The question is at which biaxial strain in the (010) plane the band gap of Si3Ge3N8 (Pm) reaches 4.362 eV, within 0.030 eV. Calculations with HSE06@PBE in GPAW 26.7.0 answer it. The crystal structures had been relaxed beforehand with PBEsol. Calculations are available only at 0, +0.75, +1.5 and +2.25 %, so the answer must be chosen from these settings.

The search begins at 0 % with a value of 4.660 eV.

The value from the first run, made at a limiting setting, exceeds the target. The search therefore continues on the only side left, where +1.5 % gives 4.362 eV.

This meets the target of 4.362 eV within the tolerance, and no further runs are needed.